Calculations with PBEsol in the unnamed plane-wave code are used to find the biaxial strain in the (10-10) plane at which GaAs (wurtzite) has a minimum optical phonon frequency of 51.67 cm⁻¹, to within 0.40 cm⁻¹. Calculations are available for -2, -1, 0, +1 and +2 % only.

A first run at 0 % gives 54.23 cm⁻¹. This is too high, and the direction of the required change is not known from one run, so a second run is made at +2 %. It gives 56.78 cm⁻¹. The target is estimated at about −2.0 % by a straight line through the last two points. A run at −2 %, the nearest available setting, gives 48.39 cm⁻¹. The target lies between the results at −2 % and 0 %, so −1 %, which lies between them, is tried next. It gives 51.53 cm⁻¹. This result lies within the tolerance, so no further runs are made. An interpolation between the runs gives about −0.95 % as the setting for exactly 51.67 cm⁻¹.